### Finding the thickness of a film with (110) faces that gives HgTe (zinc blende) the wanted electron affinity

The question addressed here is at which thickness of a film with (110) faces the electron affinity of HgTe (zinc blende) reaches 4.554 eV, within 0.040 eV, and calculations with VASP at the HSEsol level are used to answer it. The geometries entering these calculations stem from an earlier relaxation with PBE. In practice this question can only be addressed at 4.7, 7.1, 9.4 and 11.8 Å, since these are the only settings at which runs are possible.

The opening run is made at 4.7 Å and returns 3.695 eV. A value that is too low at the very end of the range leaves only the settings on one side to be tried, and the search accordingly moved to 7.1 Å, where the result was 4.186 eV. The last step did not go far enough, so the search advances to 11.8 Å, obtaining 4.568 eV. Since this meets the target of 4.554 eV within the tolerance, the search ended here, having required three runs in all.